At which strain along [001] under uniaxial stress does the mean nearest-neighbour distance of VWN2 (Amm2) come to 2.082 Å, within 0.001 Å? We settle this by calculations with PBEsol in VASP 6.6.1. Calculations are available only at the following settings: -1.5, 0, +1.5 and +3 %.

The search opens with a run at 0 %, which gives 2.093 Å. With the result too high, we can rely on a simple physical fact: stretching a crystal usually moves its atoms apart. The setting that this suggests next is -1.5 %, and it gives 2.082 Å. This is close enough to 2.082 Å to end the search, which took two runs in total.